Finding the pressure that sets the volume per atom of BaSrZr2O6 (Fm-3m)

Goal: find the pressure that gives BaSrZr2O6 (Fm-3m) a volume per atom of 14.040 Å³, to within 0.060 Å³. Each run is a PET-OMAD-S calculation in UPET. We can only run the calculations at 0, 4, 8 and 16 GPa.

We start at 0 GPa. The result is 14.360 Å³. The current value is too high, and pressure lowers the volume per atom. We therefore try 8 GPa and get 13.707 Å³. The linear estimate is about 3.9 GPa. We use 4 GPa, the nearest setting, and obtain 14.013 Å³. That matches 14.040 Å³ within the tolerance, and the search is done.